Which of 10 crystals that contain aluminium comes to a minimum optical phonon frequency of 116.4 cm⁻¹, within 3.0 cm⁻¹, is found by calculating the candidates one after another with PET-OMat-S+D3(BJ) in UPET. The table below gives the bulk modulus for each candidate, taken from earlier calculations.

```
candidate    structure  bulk modulus (GPa)
Al2Ga2InP5         R3m               79.18
Sc2AlInN4         R-3m              202.48
Al3AsP2           Imm2               83.18
Al8Se5S3            Pm               29.72
Al2GaAsP2        I-4m2               80.62
Al2GaP2N         I-4m2              106.06
Al6GaSbAs6         R3m               67.53
AlGa4In2As7       Imm2               62.89
ZnAlGaSe4          I-4               43.33
YAlInN3           P2_1              141.79
```

For crystals that contain aluminium, earlier results suggest a useful rule: where the bulk modulus is higher, the minimum optical phonon frequency is mostly higher too. This helps decide which candidate to try. For YAlInN3, tried first, the minimum optical phonon frequency is 112.5 cm⁻¹. The result is below the target. Turning to a crystal with a higher bulk modulus, we pick Sc2AlInN4 (202.48 GPa) and get 117.0 cm⁻¹. That result lies within the tolerance, which makes this crystal the one being sought. The search ends after two runs.